At which isotropic strain does TiSi2 (Fddd) have a shortest interatomic distance of 2.53 Å, within 0.01 Å? Calculations with PBE in the unnamed code provide the answer. We cannot choose the setting freely, because runs are possible only at -5.29, -2.69, 0 and +4.09 %.

A first calculation at +4.09 % yields 2.63 Å.

As stretching the lattice lengthens the bonds, and the present value is too high, the search moves towards 0 %. With this setting we obtain 2.53 Å. The result therefore meets the target of 2.53 Å within the tolerance, and we end the search.